Adjusting biaxial strain in its plane to reach a chosen film height in MoTe2 (single layer)

Aim of this series: the biaxial strain in its plane giving MoTe2 (single layer) a film height of 4.21 Å within 0.01 Å, found from runs with MACE-MPA-0 in MACE 0.3.16. We could run the calculations at -3, -1.5, 0, +1.5 and +3 %, and at no other settings.

First run at 0 %: 4.16 Å.
Too low. With only one point the direction was not known, so a second run followed at +3 %, giving 4.05 Å.
A straight line through the last two runs reached the target at about -1.4 %. The nearest available setting was -1.5 %, which gave 4.21 Å.
That met the target within the tolerance. The search was closed after three runs.